**A search among crystals that contain ruthenium for a chosen bulk modulus**

I sought, among 9 crystals that contain ruthenium, a crystal with a bulk modulus of 319 GPa within 8 GPa. The bulk modulus was computed with MACE-MPA-0 in MACE, one candidate at a time. For each candidate I already have the mean nearest-neighbour distance from previous calculations, which the following table lists.

<table>
<tr><th>candidate</th><th>mean nearest-neighbour distance (Å)</th></tr>
<tr><td>CoIrRuW (Pmmm)</td><td>2.66</td></tr>
<tr><td>Pt3RuSi2Ge2 (Pm)</td><td>2.47</td></tr>
<tr><td>CoNiRuGe6 (P3m1)</td><td>2.47</td></tr>
<tr><td>Ba2RuPbO6 (P4/mmm)</td><td>2.23</td></tr>
<tr><td>IrRu5 (R32)</td><td>2.67</td></tr>
<tr><td>CoRu5Mo2 (Amm2)</td><td>2.66</td></tr>
<tr><td>RuMoN2 (P-3m1)</td><td>2.16</td></tr>
<tr><td>Fe5Pt2Ru (Cmmm)</td><td>2.62</td></tr>
<tr><td>MgRuO3 (Pnma)</td><td>2.01</td></tr>
</table>

Among crystals that contain ruthenium, a larger mean nearest-neighbour distance has mostly gone together with a higher bulk modulus in earlier results, and I let this guide my choice. For Fe5Pt2Ru, the first candidate, I obtain 188 GPa. This is too low, so I turned to a crystal with a larger mean nearest-neighbour distance: IrRu5, whose mean nearest-neighbour distance is 2.67 Å. It gives 377 GPa. This is too high, so I turned to a crystal with a smaller mean nearest-neighbour distance: CoIrRuW, whose mean nearest-neighbour distance is 2.66 Å. It gives 321 GPa. I thus arrive at CoIrRuW, whose value of 321 GPa meets the target of 319 GPa.